For AlGa5PN5 (P3m1), the biaxial strain in the (0001) plane that brings the density to 5.190 g/cm³ within 0.020 g/cm³ was sought through calculations with PET-OMAD-S in UPET. Only the values 0, +1.5, +3 and +4.5 % can be sampled in the calculations.

At 0 %, the first calculation yielded 5.303 g/cm³. Because stretching a crystal usually lowers its density, a value that is too high indicates on which side the next setting should lie. Accordingly, +1.5 % was tried, with a result of 5.188 g/cm³. The target of 5.190 g/cm³ was thus met within the tolerance, and no further runs were made. By interpolation between the runs, a value of exactly 5.190 g/cm³ would be reached at about +1.47 %.